**A search among crystals of two elements for a prescribed c-axis Drude plasma energy**

Objective: one of 9 crystals of two elements with a c-axis Drude plasma energy of 2.019 eV, to within 0.200 eV. Method: PBE+D3(BJ) in GPAW 26.7.0, one candidate per run.

Earlier calculations give the Fermi velocity of each candidate:

<table>
<tr><th>candidate</th><th>structure</th><th>mean Fermi velocity (×10⁵ m/s)</th></tr>
<tr><td>PtTe2</td><td>CdI2 type</td><td>5.97</td></tr>
<tr><td>PdTe2</td><td>CdI2 type</td><td>6.82</td></tr>
<tr><td>TaS2</td><td>R3m</td><td>2.77</td></tr>
<tr><td>NbSe2</td><td>R-3m</td><td>4.76</td></tr>
<tr><td>NbS2</td><td>CdI2 type</td><td>4.85</td></tr>
<tr><td>TaTe2</td><td>R-3m</td><td>5.06</td></tr>
<tr><td>NbTe2</td><td>R3m</td><td>2.54</td></tr>
<tr><td>BiI2</td><td>I4/mmm</td><td>5.31</td></tr>
<tr><td>IrTe2</td><td>CdI2 type</td><td>6.10</td></tr>
</table>

Earlier results for crystals of two elements show that a higher Fermi velocity mostly accompanies a higher c-axis Drude plasma energy. This trend guides the choice of candidates. The first candidate, PdTe2, gives a c-axis Drude plasma energy of 5.655 eV. This is above the target, so the next candidate has a lower Fermi velocity: TaS2, with a Fermi velocity of 2.77 ×10⁵ m/s. It gives 0.644 eV. The result is too low. Next is a crystal with a higher Fermi velocity: NbSe2 (R-3m), with 4.76 ×10⁵ m/s. It gives 2.334 eV. The search ends without a match. Based on the results so far and the rule guiding the search, the sought crystal should have a Fermi velocity between 2.77 ×10⁵ m/s and 4.76 ×10⁵ m/s, but none of the untried candidates falls in this range. The closest result is that of NbSe2 (R-3m), with 2.334 eV.